# Matching a wanted mean nearest-neighbour distance within crystals of three elements

We search 14 crystals of three elements for a mean nearest-neighbour distance of 1.6757 Å, within 0.0200 Å, running PET-MAD-S 1.6 in UPET 0.3.1 on a single candidate at each step.

The mean atomic mass of each candidate is already known and appears in the table below.

```
candidate                   mean atomic mass (u)
CsPt2Se3 (R-3m)                              127
TaNbP2 (P3m1)                                 84
Ti2Nb3Mo3 (Pmm2)                              83
Si12Ge3Sn (Cm)                                42
Mg2AsTe2 (P6_3/mmc)                           76
TaAlRu2 (Heusler)                            103
GaInTe3 (P6_3/mmc)                           113
Cd4SeS3 (R-3m)                                78
Si8Ge7C (Amm2)                                47
CaPd2Si2 (Fmmm)                               62
CsHgCl3 (cubic perovskite)                    88
BeSiN2 (P-6m2)                                16
Pb4SeS3 (Pmmm)                               125
TiPt3Si4 (Pm)                                 93
```

Earlier results for crystals of three elements show that those with a higher mean atomic mass mostly have a larger mean nearest-neighbour distance. This guides the choice of the next candidate.

1. For the first candidate, Si8Ge7C, the calculation yields a mean nearest-neighbour distance of 2.2682 Å.
2. The result lies above the target. We move to a lower mean atomic mass and take BeSiN2 (16 u), which yields 1.6813 Å.

This crystal is the one the search looks for, so the search ends here.